So, for VW2Si6 (C2/m): which share of Si replaced by Ge brings its maximum zone-centre vibration frequency to 260.8 cm⁻¹, to within 10.0 cm⁻¹? We'll work it out with MACE-MPA-0, using MACE 0.3.16. We can only run it at 33.3, 50, 83.3 and 100 %, so those are the settings to pick from.

The first run, at 83.3 %, gives 298.9 cm⁻¹. That's too high, and from one run we can't tell which way to go, so we try 50 %. It gives 304.0 cm⁻¹. Wrong direction, so we go the other way, to 100 %, and get 239.0 cm⁻¹. At this point there's nothing left to try: 83.3 % and 100 % are neighbours, 260.8 cm⁻¹ lies between their results, and both are outside the tolerance. The nearer one is 100 %, giving 239.0 cm⁻¹. A linear estimate places the target at about 94 %.